Which of the 11 crystals that contain sulfur has a Young's modulus of 242 GPa, within 2 GPa? To answer this, candidates were calculated one after another with PBE+D3(BJ) in the unnamed plane-wave code.

Prior calculations have established the volume per atom of all the candidates, and we summarise them as follows.

```
candidate           volume per atom (Å³)
Sn2Se3S (P3m1)                     24.80
IrS2 (Pa-3)                        15.34
Hf2SeS3 (P3m1)                     22.30
Bi4Se3S3 (P2/m)                    26.93
BiSbSe2S (R3m)                     26.32
GaS (P6_3mc)                       21.52
Ga4TeSeS2 (P3m1)                   24.21
W2Mo2TeSe6S (P3m1)                 19.99
Zr2SeS3 (Cm)                       22.52
WSeS (P-3m1)                       18.61
Nb2TeS3 (Pmn2_1)                   20.58
```

Among crystals that contain sulfur, earlier results show that a larger volume per atom generally goes with a lower Young's modulus. This trend guided the choice of candidates.

The search started with Bi4Se3S3, yielding 58 GPa.

Since the value was too low, IrS2 was calculated next, its volume per atom of 15.34 Å³ being smaller. The result was 243 GPa.

The search therefore converged on IrS2, which gave 243 GPa, after two runs.